**Searching crystals of space group P4mm for a target degree of spin polarisation near the Fermi level**

Among 8 crystals of space group P4mm, we look for a degree of spin polarisation near the Fermi level of 29.13 % within 2.00 %, computing each candidate with optB88-vdW in VASP. We take the crystal structures as relaxed with PBEsol and do not relax them again.

We start from the mean atomic mass, which is known for all candidates:

\begin{tabular}{lr}
\hline
candidate & mean atomic mass (u) \\
\hline
Ni3Pd2Pt3 & 121.8 \\
MnFe2Ni5Pt2 & 85.0 \\
MnFe2Co5Pt2 & 85.1 \\
Co2Ni3Pt3 & 109.9 \\
Mn2Ni3Pt3 & 108.9 \\
MnFe2Pd5Pt2 & 108.9 \\
Fe2Ni3Pt3 & 109.1 \\
Mn3Co3Ni2N2 & 48.7 \\
\hline
\end{tabular}

The choice follows a trend seen in earlier results for crystals of space group P4mm. Those with a higher mean atomic mass mostly also have a higher degree of spin polarisation near the Fermi level.

For Fe2Ni3Pt3, the first candidate, we obtain a degree of spin polarisation near the Fermi level of 55.83 %. The result lies above the target. We move to a lower mean atomic mass and choose MnFe2Ni5Pt2 (85.0 u), which yields 34.09 %. Since the result is too high, we go to a lower mean atomic mass: Mn3Co3Ni2N2, at 48.7 u, gives 29.47 %. That is within the tolerance, so the search has found its crystal.